Crystals of space group Cmm2 that contain silicon: looking for a suitable formation energy

To find a crystal with a formation energy of −0.585 eV/atom (within 0.100 eV/atom) among 11 crystals of space group Cmm2 that contain silicon, I ran MACE-MPA-0 calculations in MACE 0.3.16, one candidate after another.

From earlier calculations, the volume per atom of each candidate is as follows:

| candidate | volume per atom (Å³) |
|---|---|
| ZrSiSn2O8 | 11.50 |
| Zr2HfSiO8 | 11.71 |
| Zr2TiTa5Si4 | 16.86 |
| Hf2NbSiO8 | 11.35 |
| Zr2TiSiO8 | 11.17 |
| Si5Sn2Pb | 26.06 |
| Si2GeSnO8 | 9.52 |
| ZrHf2SiO8 | 11.58 |
| SiGeSn2S8 | 21.72 |
| Si5Sn2C | 20.74 |
| ZrCo5NiSi6 | 12.06 |

Within crystals of space group Cmm2 that contain silicon, earlier results point to a higher formation energy for those with a larger volume per atom in most cases, so I used that as a guide.

The search began with Si5Sn2C, giving 0.283 eV/atom. Being above the target, this pointed towards a smaller volume per atom, so I took Zr2TiTa5Si4 next, with a volume per atom of 16.86 Å³, and got −0.618 eV/atom. This crystal fits the target, so no further candidates needed checking.